Target: a density of 5.18 g/cm³ ± 0.01 g/cm³ for HfTi7Si8 (Pm), by adjusting the biaxial strain in the (001) plane. Calculations: PET-OMat-S, UPET. Only the settings -4.5, -3, -1.5 and 0 % are available for runs.

Starting at 0 %, the result is 5.02 g/cm³.

So far the result is too low. It is known that stretching a crystal usually lowers its density, so -3 % is the next setting to try. It gives 5.18 g/cm³.

The result lies within the tolerance, and the search ends after two runs.